The task here is to pick out, from 16 crystals that contain indium, one with a mean nearest-neighbour distance of 2.8962 Å to within 0.0300 Å. The mean nearest-neighbour distance is calculated one crystal after another, using PBE+D3(BJ) in CP2K 2026.2.

The candidates, with their mean atomic mass, which is known already:

```
candidate	structure	mean atomic mass (u)
AlIn2As3	I-4m2	80
Al2GaInP4	P3m1	45
AlGaIn2Sb4	P3m1	102
AlIn2BSb2As2	Cmm2	83
In5AsP4	Imm2	77
GaInSbP	Pmm2	84
LiInSe2	I-42d	70
In2O	Pn-3m	82
GaInAs2	Pm	84
LiInO2	R-3m	38
AlInBAs3	Cm	63
In6PN5	P3m1	66
In4Sb2AsP	P-42m	101
Al3In2As4P	Cm	64
InAu	CsCl type	156
In3As2N	I-4m2	85
```

Past results on crystals that contain indium point one way. A higher mean atomic mass usually comes with a larger mean nearest-neighbour distance, and that helps decide what to try.

I started with In6PN5, which gives a mean nearest-neighbour distance of 2.2110 Å.

That's too low, so next is a crystal with a higher mean atomic mass: InAu, at 156 u. It gives 2.9837 Å.

That's too high, so next is a crystal with a lower mean atomic mass: AlGaIn2Sb4, at 102 u. It gives 2.7291 Å.

Nothing found after three runs. The goal was 2.8962 Å, and the results point to a mean atomic mass somewhere between 102 u and 156 u. No candidate left to try sits in that range. The nearest value came from InAu, with 2.9837 Å.